**Finding the strain along [0001] under uniaxial stress that gives TaVSiC (R3m) the wanted density**

The question here is what strain along [0001] under uniaxial stress brings the density of TaVSiC (R3m) to 8.668 g/cm³, to within 0.005 g/cm³. Calculations with PBE in VASP answer it. The runs are limited to the following settings: -2, -1, 0, +1 and +2 %.

First run at +1 %: 8.680 g/cm³. The value so far is too high. Since stretching a crystal usually lowers its density, the next run goes to +2 %, which gives 8.653 g/cm³. Neither +1 % nor +2 % gets within the tolerance, although the target of 8.668 g/cm³ lies between their results and the two settings are neighbours. Closest result: 8.680 g/cm³, from +1 %. By linear interpolation the target corresponds to about +1.4 %.